## Crystals that contain aluminium: screening for a target band gap

Of 12 crystals that contain aluminium, the one whose band gap equals 2.66 eV to within 0.20 eV is to be identified. Calculations are done singly, with WC using SIESTA 5.4.2. All calculations start from geometries relaxed with PBEsol.

As a guide, the mean atomic mass of each candidate is tabulated below.

| candidate | mean atomic mass (u) |
|---|---|
| LiNbAlBiO6 (Pm) | 43.2 |
| La2ScAlO6 (Pm) | 44.6 |
| MgAlInO4 (R3m) | 32.9 |
| AlIn5P6 (P-4m2) | 65.6 |
| AlCuO2 (R-3m) | 30.6 |
| Al3Ga3Au2 (P-4m2) | 85.5 |
| BaHfAl2O6 (I-42m) | 46.6 |
| TiAlW (Fmm2) | 86.2 |
| La3Al2FeO9 (P4/mmm) | 44.7 |
| AlGaInN3 (Cm) | 42.3 |
| Al5W (P6_322) | 53.1 |
| ScAlO3 (R3c) | 24.0 |

Among crystals that contain aluminium, a higher mean atomic mass has in earlier results mostly gone with a smaller band gap, and the selection is made accordingly.

The first calculation, for Al5W, yielded 0.00 eV.

The value lies below the target. The next calculation was for ScAlO3, which has a lower mean atomic mass (24.0 u), and the result was 4.72 eV.

Drawing a straight line through the previous two results pointed to a mean atomic mass of about 36.7 u. Among those left, MgAlInO4 (32.9 u) was closest. Its result was 2.53 eV.

MgAlInO4 gives 2.53 eV, which satisfies the target of 2.66 eV. This concludes the search, which required three runs.